## Which pressure gives Ti3Al2Mo3C4 (P3m1) the required change in volume per atom

We search for the pressure that brings the change in volume per atom of Ti3Al2Mo3C4 (P3m1) to −3.092 % within 0.200 %, using PET-OMat-S in UPET 0.3.1. We can run calculations only at 2.5, 5, 7.5 and 10 GPa.

At 5 GPa, the first run yields −2.608 %. With the value too high and only one run done, we test 2.5 GPa to find the direction. It returns −1.361 %. The change goes the wrong way. The next run, at 10 GPa on the other side, gives −4.844 %. The results at 5 GPa and 10 GPa fall on either side of the target, so we run 7.5 GPa in between and obtain −3.764 %. The search ends without a match. Settings 5 GPa and 7.5 GPa are neighbours and bracket the target of −3.092 %, yet both results fall outside the tolerance. Setting 5 GPa comes closest with −2.608 %. Linear interpolation between the two places the target at about 6.0 GPa.